## Finding a set volume per atom among crystals that contain indium

Among 12 crystals that contain indium, which one has a volume per atom of 19.7 Å³, within 0.8 Å³? PBE calculations in VASP are run for one candidate at a time. Candidates and their known mean atomic mass:

<table>
<tr><th>candidate</th><th>structure</th><th>mean atomic mass (u)</th></tr>
<tr><td>InAs</td><td>P6_222</td><td>94.9</td></tr>
<tr><td>InAs</td><td>P4/mmm</td><td>94.9</td></tr>
<tr><td>Ta4In</td><td>I4/m</td><td>167.7</td></tr>
<tr><td>ZrInS3</td><td>P4/mmm</td><td>60.4</td></tr>
<tr><td>AlIn2N3</td><td>Cmmm</td><td>49.8</td></tr>
<tr><td>Ga3InN4</td><td>Pm-3m</td><td>47.5</td></tr>
<tr><td>GaIn2P3</td><td>P-4m2</td><td>65.4</td></tr>
<tr><td>In2BiP</td><td>P3m1</td><td>117.4</td></tr>
<tr><td>ZrZn6In3N5O5</td><td>P1</td><td>48.9</td></tr>
<tr><td>GaInTe3</td><td>P6mm</td><td>113.5</td></tr>
<tr><td>InB3As4</td><td>Amm2</td><td>55.9</td></tr>
<tr><td>AlIn3Sb2</td><td>P6/mmm</td><td>102.5</td></tr>
</table>

Among crystals that contain indium, those with a higher mean atomic mass mostly have a larger volume per atom. The search uses this.

Starting with InB3As4 gives a volume per atom of 17.7 Å³.

Too low, so the search moves to a higher mean atomic mass. GaIn2P3 has 65.4 u and gives 19.8 Å³.

Result: GaIn2P3, with 19.8 Å³. This meets the target.